Using GLLB-SC in GPAW, we search for the shear strain between [1-100] and [11-20] that gives BN (wurtzite) a minimum direct gap of 10.74 eV, within 0.02 eV. All structures used here had first been relaxed with PBEsol. Calculations were possible only at 0, +1.12, +2.25 and +3.38 %.

Our first run is at 0 %, and it comes out at 10.87 eV. With the first run at an extreme setting and its value too high, every remaining setting lies on one side of it. Of these, we take +2.25 % next, and it gives 10.74 eV. With this result inside the tolerance, we can stop the search.